## Finding the biaxial strain in the (001) plane at which InCuSe2 (I-42d) reaches a target strain normal to the plane

We want a strain normal to the plane of 2.17 % for InCuSe2 (I-42d), within 0.20 %. The setting to change is the biaxial strain in the (001) plane. All runs are PET-OMat-S+D3(BJ) calculations in UPET. The available settings are -1.5, -0.75, +0.75 and +1.5 %. Runs at any other setting are not possible.

The first run, at -0.75 %, gives 1.04 %.

From physics we know that a crystal that is stretched in a plane usually gets thinner across it. The current value is too low, so we move to -1.5 %. The result is 2.05 %.

The value matches 2.17 % within the tolerance, and no further run is needed.